The question is at which pressure the lattice parameter c of Sc2Hf2InN5 (R-3m) comes to 42.9136 Å to within 0.0700 Å. It is answered by calculations with r2SCAN in VASP 6.6.1. No setting other than 0, 3, 6 and 12 GPa can be used in the runs.

Run 1, at 0 GPa, gives 43.2896 Å. The current result is too high. It is known that pressure usually shortens the lattice parameters, so the search moves to 3 GPa, where the value is 42.9368 Å. The result agrees with the target of 42.9136 Å to within the tolerance, so the search is complete after two runs.